**Crystals of four elements: selection by band gap**

The question addressed was which of 10 crystals of four elements would have a band gap of 0.965 eV with a tolerance of 0.100 eV. Calculations with SCAN in VASP 6.6.1 were performed on one candidate at a time. The crystal structures had been relaxed beforehand with r2SCAN+D3(BJ). Values of the mean atomic mass, already known for every candidate, are given in the table below.

| candidate | structure | mean atomic mass (u) |
|---|---|---|
| CdMoTeO6 | P-42_1m | 48 |
| WMoSe2S2 | Cm | 84 |
| Bi2Sb2Te5S | Cm | 133 |
| AlB3PN3 | Pmm2 | 17 |
| GaB3PN3 | Pmm2 | 22 |
| NbW3SeS7 | P3m1 | 79 |
| Ga2In2Se3S | P3m1 | 80 |
| H6C6Br3N | P2_1/m | 21 |
| InB3PN3 | Pmm2 | 28 |
| Hf2TeSeS2 | P-1 | 105 |

Earlier results for crystals of four elements showed that those with a higher mean atomic mass mostly had a smaller band gap, and this guided the choice of candidates.

The first candidate was GaB3PN3, whose band gap came out as 1.805 eV. To lower the result, a candidate with a higher mean atomic mass was selected, namely CdMoTeO6 (48 u). It gave 3.397 eV. The value for CdMoTeO6 departed from the target rather than approaching it, indicating that factors other than the mean atomic mass were involved. Being too high, the result led to the choice of Hf2TeSeS2, a crystal with a higher mean atomic mass of 105 u, which yielded 0.549 eV. By a linear estimate from the two latest results, the target corresponds to a mean atomic mass of about 97 u. The closest remaining candidate, WMoSe2S2 at 84 u, yielded 1.008 eV. This crystal satisfied the requirement of 0.965 eV, and the search closed after four runs.